At which share of Au replaced by W does the lattice parameter a of Au (bcc) reach 3.23 Å, within 0.01 Å? Calculations with PET-OMat-S in UPET answer this. Runs can be made at 0, 25, 50, 75 and 100 % only.

A first calculation at 100 % yields 3.19 Å. A result that is too low at an extreme setting leaves settings on one side only. The search therefore continued with 75 %. This run gave 3.21 Å.

The last two runs define a straight line. It meets the target at about 50 %. The next run is at 50 %, the nearest setting. The result is 3.23 Å. This is within the tolerance, and the search ended.